For SnSiO4 (P2), we vary the strain along [010] under uniaxial stress until the density matches 4.142 g/cm³ within 0.005 g/cm³. All runs use PBEsol in VASP 6.6.1. The available settings are limited to -2, -1, 0, +1 and +2 %.

At 0 %, the first calculation yields 4.170 g/cm³.

So far the result is too high. From physics, stretching a crystal usually lowers its density. This points to +1 %, and the run gives 4.143 g/cm³. The result meets the target of 4.142 g/cm³ within the tolerance, so the search stops after two runs.